# Which of the crystals that contain phosphorus has the wanted effective hole mass

Among 8 crystals that contain phosphorus, we look for one with an effective hole mass of 0.242 mₑ, within 0.005 mₑ. Each candidate is calculated in turn with AM05 in Quantum ESPRESSO.

Earlier calculations give the minimum direct gap of each candidate:

```
candidate	minimum direct gap (eV)
CaLiP (P-62m)	1.287
InP (wurtzite)	0.673
AlP (wurtzite)	2.300
GaP (wurtzite)	1.292
Al4As3P (P3m1)	1.698
BP (wurtzite)	2.666
CaP2C (R-3m)	0.742
KZnP (P-6m2)	0.985
```

Earlier results for crystals that contain phosphorus show that those with a larger minimum direct gap mostly have a larger effective hole mass. This guides the choice among the candidates.

1. We begin with CaP2C. Its effective hole mass comes out as 0.225 mₑ.
2. The result is below the target. We turn to KZnP, whose minimum direct gap is larger at 0.985 eV, and obtain 0.241 mₑ.

This result lies within the tolerance, which identifies the crystal being searched for.